**Search for the share of B replaced by C that gives OsB2 (Pmmn) the wanted lattice parameter c**

The aim is to find the share of B replaced by C at which OsB2 (Pmmn) has a lattice parameter c of 4.218 Å (within 0.007 Å), using r2SCAN calculations carried out with VASP 6.6.1. Only the settings 0, 6.25, 12.5 and 25 % were accessible in the calculations.

The first run, at 0 %, gives 4.080 Å. The first run was made at one end of the available range, and its result was too low. Only settings on one side of it therefore remain, and the next run uses 12.5 %, which gives 4.106 Å.

Moving in the same direction but further, to 25 %, yields 4.214 Å. With this value inside the tolerance, the search is complete.